This protocol describes a search through 10 crystals that contain arsenic for a volume per atom of 17.123 Å³, within 0.500 Å³. The candidates are calculated one by one with UPET at the PET-MAD-S 1.6+D3(BJ) level.

We already know the mean atomic mass of all candidates, as listed here.

```json
[
  {"candidate": "AlInSbAs (Pmn2_1)", "mean atomic mass (u)": 84.62},
  {"candidate": "GaIn5As6 (P-4m2)", "mean atomic mass (u)": 91.11},
  {"candidate": "Al2GaBSb2As2 (Cm)", "mean atomic mass (u)": 65.98},
  {"candidate": "Al3As2P (I-4m2)", "mean atomic mass (u)": 43.63},
  {"candidate": "AlIn3SbAsP2 (Pmm2)", "mean atomic mass (u)": 78.76},
  {"candidate": "Al2B3As5 (Cm)", "mean atomic mass (u)": 46.10},
  {"candidate": "Li2Zn2AsP (P-4m2)", "mean atomic mass (u)": 41.76},
  {"candidate": "BiSbAs2Te5Se (Cm)", "mean atomic mass (u)": 119.76},
  {"candidate": "SnAs2H22C16Br6F2 (P-1)", "mean atomic mass (u)": 20.41},
  {"candidate": "Al2Ga2InAs5 (R3m)", "mean atomic mass (u)": 68.28}
]
```

Earlier results for crystals that contain arsenic show that those with a higher mean atomic mass mostly have a larger volume per atom. This guides the choice of the next candidate.

1. Run 1: BiSbAs2Te5Se, which gives 30.557 Å³.
2. Since we are above the target, we move to a lower mean atomic mass. Al2B3As5, at 46.10 u, gives 16.838 Å³.

That meets the target of 17.123 Å³, so the search stops with this crystal.